Calculations with RPBE in SIESTA 5.4.2 are used to find the strain along [110] under uniaxial stress at which the transverse strain of Ti3AlN (Pm-3m) is 0.617 %, within 0.100 %. The set of settings at which runs are possible is limited to -3, -1.5, +1.5 and +3 %.

Starting at +1.5 %, the calculation returns -0.579 %.

The current value is too low. It is known that a crystal that is stretched in one direction usually shrinks across it. The search therefore moves to -1.5 %, which yields 0.605 %.

The result is within the tolerance, so the search is complete after two runs.